**Target ionisation energy in single layers**

Which of 12 single layers has an ionisation energy of 5.542 eV, within 0.100 eV? We calculate the ionisation energy for one candidate at a time with r2SCAN+D3(BJ) in VASP 6.6.1. The structures used here come from an earlier relaxation with PBE+D3(BJ). The following table gives the known band gap of the candidates. All values are from earlier calculations.

```
candidate  band gap (eV)
SnO2                3.16
PbI2                3.01
P2Se3               2.10
Ge2AsP              1.86
LaBiS2O             1.13
Na2SnH6O6           4.63
ZnCdCl4             4.78
MgBr2               5.75
Bi2S2O              1.17
SnS2                1.89
Sb4Te3S3            0.84
SnSe2               1.04
```

Earlier results for single layers show that those with a larger band gap mostly have a higher ionisation energy. This guides the choice.

Candidate 1 is PbI2, with a result of 6.609 eV. This is too high. So a crystal with a smaller band gap is next: Ge2AsP, with 1.86 eV. It gives 5.650 eV. Above the target, so we move to a smaller band gap. Bi2S2O has 1.17 eV and gives 5.130 eV. After three runs, the search stopped without a hit. The expected range for the band gap is 1.17 eV to 1.86 eV. This follows from the results and the rule used to pick candidates. No untried candidate is inside this range. The best result was 5.650 eV, for Ge2AsP.